Our aim is a crystal with an effective electron mass of 0.476 mₑ, within 0.040 mₑ, among 9 crystals of three elements. We calculate candidates one after the other with PBE in VASP.

The table shows the minimum direct gap of every candidate, taken from earlier calculations.

```
candidate  structure  minimum direct gap (eV)
Au2BrCl       I4_1md                     1.99
CsPbI3        P4/mbm                     1.59
NbTl3Se4       I-43m                     2.11
Zn3Te2Se        P3m1                     0.54
HfPbO3          Pbam                     2.74
HfMoO5        Pmn2_1                     0.78
GaIn5P6         P31m                     0.59
SrSnSe2         R-3m                     1.08
Sc2BiN3         Immm                     1.19
```

For crystals of three elements, earlier results show that the effective electron mass mostly rises with the minimum direct gap, with a larger minimum direct gap giving a larger effective electron mass. This steers the search.

We start with Zn3Te2Se, which gives 0.078 mₑ. Too low. We therefore turn to Sc2BiN3, whose minimum direct gap is larger at 1.19 eV, and obtain 0.715 mₑ. A linear estimate from the last two results suggests a minimum direct gap of roughly 0.95 eV. The closest remaining candidate is SrSnSe2, with 1.08 eV, whose calculation yielded 0.211 mₑ. This report ends the search with no match. The results and the search rule narrow the minimum direct gap of the wanted crystal to a range from 1.08 eV to 1.19 eV. The candidates we have not yet tried all lie outside that range. Of the results we have, Sc2BiN3's 0.715 mₑ comes closest.